## Search over biaxial strain in the (001) plane for a target volume per atom of MgHgS2 (P-4m2)

Runs with PBEsol in VASP were carried out on MgHgS2 (P-4m2) to find the biaxial strain in the (001) plane that gives a volume per atom of 24.007 Å³, within 0.020 Å³. Calculations can be carried out only at the following settings: -2, -1, 0, +1 and +2 %.

A first run was made at 0 %, giving 23.910 Å³.

Because stretching a crystal usually gives it more volume, a value that is too low indicates on which side the next setting should lie. The run is therefore made with +1 %. It gives 23.998 Å³.

As the target is reached within the tolerance, the search is stopped. Two runs were made in all.